The question addressed here is at which share of Ta replaced by Nb the band gap of Ta2O5 (Pbam) reaches 3.40 eV, within 0.02 eV, and it is answered by r2SCAN calculations in GPAW 26.7.0. Calculations are available only at 0, 25, 50, 75 and 100 %, so the answer can be given only in terms of these settings.

The first setting tried is 100 %, which gives 3.09 eV. With the first run at one end of the range producing a value that was too low, only settings lying on one side were left to examine. Of these, 75 % came next, and the result was 3.18 eV. Drawing a straight line through the two most recent runs places the target at roughly 14 %, so the next run is made at the nearest available setting, 25 %, and gives 3.40 eV. With this value inside the tolerance, the search is complete, having taken three runs in total.

All of the calculations mentioned in this section are gathered in the following table, which preserves the order in which they were made.

```
share replaced (%),band gap (eV)
100,3.09
75,3.18
25,3.40
```